### On the strain along [010] under uniaxial stress required for a target transverse strain in Co3Ni2Si10 (C2/m)

At which strain along [010] under uniaxial stress the transverse strain of Co3Ni2Si10 (C2/m) reaches -0.5 %, within 0.1 %, is determined below by a series of PBE calculations in VASP. The available runs are restricted to the settings -3, -1.5, +1.5 and +3 %.

The search starts at -1.5 %, where the result is 0.5 %.

As the current value is too high and a crystal that is stretched in one direction usually shrinks across it, the search moves to +3 %. The result there is -0.8 %.

The last two results, joined by a straight line, reach the target at roughly +2.0 %. At +1.5 %, the nearest available setting, the result is -0.4 %.

With this result the target of -0.5 % is met within the tolerance, and the search ends.